The task is to bring the strain normal to the plane of HfTi3O8 (P2/m) to 3.0 %, within 0.3 %, by changing the biaxial strain in the (001) plane. Each run is a PBE calculation in Quantum ESPRESSO. The choice is limited to -2.4, -1.2, +1.2 and +2.4 %. A run at a setting in between is not possible.

We start at +2.4 %. The result is -2.8 %. The last run gives a value that is too low. The next setting follows from the fact that a crystal that is stretched in a plane usually gets thinner across it. It is -1.2 %, and it gives 1.5 %. By a straight line through the last two runs, the target lies near -2.5 %. The nearest setting is -2.4 %. It yields 2.9 %. It is within the tolerance. So three runs were enough to reach the target.